Which pressure gives ZnCuH3 (cubic perovskite) a volume per atom of 8.45 Å³, within 0.05 Å³? We find out by calculation with PBE in SIESTA. Only the settings 0, 3, 6 and 12 GPa are open to us.

At 0 GPa, the first run yields 8.74 Å³.

At this point the value is too high. A known fact helps here: pressure lowers the volume per atom. It points the search toward 3 GPa. The value for 3 GPa is 8.46 Å³.

This falls within the tolerance. No further runs are needed.